Target: an ionisation energy of 4.672 eV for SiGe (zinc blende), within 0.010 eV. The setting varied is thickness of a hydrogen-capped film with (110) faces, and each run uses PBEsol in VASP. Runs can be performed only at 5.9, 9.8, 13.7 and 17.6 Å.

A first run at 9.8 Å yields 4.471 eV. This is too low, and one run does not show which way to move, so a second run is made at 17.6 Å. It gives 4.378 eV. Reversing direction, the next run at 5.9 Å returns 4.670 eV. The result is close enough to the target, and no further runs are needed.